The electron affinity of films with (010) faces that contain phosphorus: a search for a set value

We look for an electron affinity of 4.576 eV, within 0.050 eV, among 15 films with (010) faces that contain phosphorus. Each candidate is calculated separately. The method is PBE, the program CP2K. The crystal structures were relaxed beforehand with PBEsol. The band gap of every candidate is known from earlier calculations. Here they are.

| candidate | crystal structure | film | band gap (eV) |
|---|---|---|---|
| Sc5Al5In10P4N16(010) | – | 8 Å, P at the surface | 1.221 |
| Al6Sb3As2P(010) | Cm | 12.5 Å | 0.645 |
| Ga2AsP(010) | Cm | 11.7 Å | 1.269 |
| In6AsP5(010) | Cm | 6.3 Å | 0.507 |
| In3SbAsP(010) | Imm2 | 8.7 Å | 0.708 |
| AlGa3As2P2(010) | Cm | 5.9 Å | 0.307 |
| AlGa2AsP2(010) | Imm2 | 5.9 Å | 0.271 |
| Al3As2P(010) | Cc | 17.9 Å | 0.962 |
| Al2GaAsP2(010) | Imm2 | 5.9 Å | 0.263 |
| Al2In3SbP4(010) | Cm | 4.1 Å | 1.738 |
| GaIn4As4P(010) | Imm2 | 6.3 Å | 0.178 |
| GaIn3As2P2(010) | Cm | 6.2 Å | 0.475 |
| Al3Ga2P4N(010) | Cm | 3.7 Å | 2.357 |
| AlIn2SbP2(010) | Imm2 | 10.6 Å | 0.392 |
| Al5As3P2(010) | Cm | 7.9 Å | 1.240 |

Earlier results hold a useful hint for films with (010) faces that contain phosphorus. Those with a larger band gap tend to have a smaller electron affinity. So the band gap guides the search.

The search begins with Sc5Al5In10P4N16(010), which gives 4.401 eV.

This lies below the target. So we move to a smaller band gap. Al3As2P(010) has 0.962 eV and gives 4.576 eV.

It is within the tolerance, so the search ends with this crystal.